# Finding the biaxial strain in the (100) plane that gives TiTa4WC6 (C2/m) a wanted strain normal to the plane

We look for the biaxial strain in the (100) plane that brings the strain normal to the plane of TiTa4WC6 (C2/m) to 1.8 %, allowing a deviation of 0.2 %. The runs are r2SCAN calculations carried out in VASP 6.6.1. Here the available settings are -2.4, -1.2, +1.2 and +2.4 %, and results exist for no others.

A first calculation at +2.4 % yields -1.6 %. As the value we have is too low, we use the fact that a crystal that is stretched in a plane usually gets thinner across it to decide where to go next. This points to +1.2 %, for which the calculation gives -0.8 %. A linear estimate based on the last two runs gives about -2.7 %. The nearest possible setting, -2.4 %, yields 1.8 %. With this result inside the tolerance, the search is finished.

For reference, all of these runs are collected in the following table in the order they were made.

```
strain (%)	normal strain (%)
2.4	-1.6
1.2	-0.8
-2.4	1.8
```